Using MACE-MPA-0 in MACE 0.3.16, we calculate the maximum zone-centre phonon frequency without LO shift of 9 crystals that contain gallium one at a time until one reaches 230 cm⁻¹, within 20 cm⁻¹.

Earlier calculations give the volume per atom of each candidate:

| candidate | structure | volume per atom (Å³) |
|---|---|---|
| GdGaO3 | R3c | 11.7 |
| YGa5N6 | Cm | 12.6 |
| Ga3BP3N | Cm | 16.3 |
| Ga3Ag2 | P-3m1 | 19.6 |
| Ga3In2As5 | I-4m2 | 26.1 |
| Ga2In3P5 | Imm2 | 24.3 |
| Sc4GaIn | P-6m2 | 22.1 |
| GaPd2Sb | Pmn2_1 | 18.2 |
| LiGaPtCl6 | P-31c | 21.2 |

The choice follows a trend seen in earlier results for crystals that contain gallium. Those with a larger volume per atom mostly have a lower maximum zone-centre phonon frequency without LO shift.

We start with LiGaPtCl6, whose maximum zone-centre phonon frequency without LO shift comes out at 260 cm⁻¹. That is too high, so we turn to a crystal with a larger volume per atom: Sc4GaIn, with 22.1 Å³. It gives 236 cm⁻¹. So this is the crystal we want. The search takes two runs in total.